This section searches 8 crystals that contain ruthenium for one with a density of 10.87 g/cm³ within 0.20 g/cm³. Each candidate's density is calculated in turn with r2SCAN, using the unnamed plane-wave code. Each candidate's mean atomic mass is known beforehand and is given in the table below.

| candidate | mean atomic mass (u) |
|---|---|
| PtRhRu2 (P4mm) | 125 |
| PdRuGe (half-Heusler) | 93 |
| KLaRuO4 (I4mm) | 49 |
| In3Ru2Pb (Pmna) | 126 |
| Al3NiCuRu (P4mm) | 51 |
| Al4CuRu (I422) | 45 |
| Nb2CuRu (P4/mmm) | 88 |
| Al5Co4Ru (P4/mmm) | 47 |

Among crystals that contain ruthenium, a higher mean atomic mass has mostly gone with a higher density in earlier results. This trend is used to choose which candidate to try. A first calculation, for Al3NiCuRu, returns 6.63 g/cm³. The value falls short of the target, so the next candidate should have a higher mean atomic mass. PdRuGe, at 93 u, gives 9.79 g/cm³. This is too low, so a crystal with a higher mean atomic mass comes next: PtRhRu2, whose mean atomic mass is 125 u. It gives 14.84 g/cm³. On the basis of the search rule and the values obtained, the required mean atomic mass lies between 93 u and 125 u. None of the candidates not yet calculated has a mean atomic mass in this interval, and the search therefore stops here. The nearest value obtained was 9.79 g/cm³, for PdRuGe.